The target was a density of 4.933 g/cm³ for LiZnN (half-Heusler), within 0.009 g/cm³, reached by varying the biaxial strain in the (110) plane. The calculations used PBEsol in VASP 6.6.1. Runs were possible only at -0.8, 0, +0.8 and +1.6 %.

At +1.6 %, the first run gave 4.882 g/cm³. The last value came out too low. As stretching a crystal usually lowers its density, the appropriate side was clear, and +0.8 % produced 4.939 g/cm³. This was within the tolerance, and the search for 4.933 g/cm³ ended after two runs.